The aim is to find the pressure at which NbPb2BiO6 (Pmm2) has a band gap of 2.17 eV, within 0.02 eV. Each run is an HSE06@PBE calculation in GPAW. The structures come from an earlier relaxation with r2SCAN+rVV10. The search is limited to the settings 0, 2, 4 and 6 GPa, since runs are possible there and nowhere else.

Starting at 0 GPa, the calculation gives 2.32 eV. The result of the first run, taken at an end of the available settings, is too high. This leaves the settings on one side only. With 4 GPa, the calculation gives 2.08 eV. A linear estimate from the last two runs points to about 2.5 GPa. The closest setting on offer is 2 GPa. It gives 2.18 eV. This is within the tolerance. The search is complete.